The question addressed is at which biaxial strain in its plane the mean nearest-neighbour distance of WTeSe (single layer) reaches 2.6062 Å, within 0.0010 Å. This is answered by PET-MAD-S 1.6 calculations in UPET 0.3.1. Only the settings -2.4, -1.2, 0, +1.2 and +2.4 % are available for the runs.

A first run was made at 0 %, giving 2.5991 Å. The value obtained so far is too low. Since stretching a crystal usually moves its atoms apart, the next run is made with +1.2 %, which gives 2.6057 Å. The value is accepted, since it falls within the tolerance of the target. The search ends after two runs.